A crystal with the wanted maximum zone-centre phonon frequency without LO shift among crystals with the Heusler structure that contain iridium

I looked for a maximum zone-centre phonon frequency without LO shift of 440.47 cm⁻¹, within 6.00 cm⁻¹, among 9 crystals with the Heusler structure that contain iridium. Each candidate was calculated in turn, using MACE-MPA-0 in MACE 0.3.16.

Each candidate's mean atomic mass was already available:

\begin{tabular}{lr}
\hline
candidate & mean atomic mass (u) \\
\hline
LiGa2Ir & 84.7 \\
Al2PtIr & 110.3 \\
AlIr2W & 148.8 \\
FePd2Ir & 115.2 \\
LiZn2Ir & 82.5 \\
MgAlIr2 & 108.9 \\
FeNi2Ir & 91.4 \\
Al2CuIr & 77.4 \\
LiAl2Ir & 63.3 \\
\hline
\end{tabular}

Among crystals with the Heusler structure that contain iridium, a higher mean atomic mass mostly goes with a lower maximum zone-centre phonon frequency without LO shift. That guides the choice here.

The first candidate was AlIr2W. Its maximum zone-centre phonon frequency without LO shift came out at 242.26 cm⁻¹. That is too low, so I picked a crystal with a lower mean atomic mass: FeNi2Ir, at 91.4 u. It gave 190.69 cm⁻¹. The result for FeNi2Ir moved away from the target, against the rule of thumb. So mean atomic mass isn't all that counts. I carried on with the search. Since the value is too low, we try LiAl2Ir. Its mean atomic mass of 63.3 u is lower. The result is 439.71 cm⁻¹. That matches 440.47 cm⁻¹ within the tolerance. This is the one. It took three runs.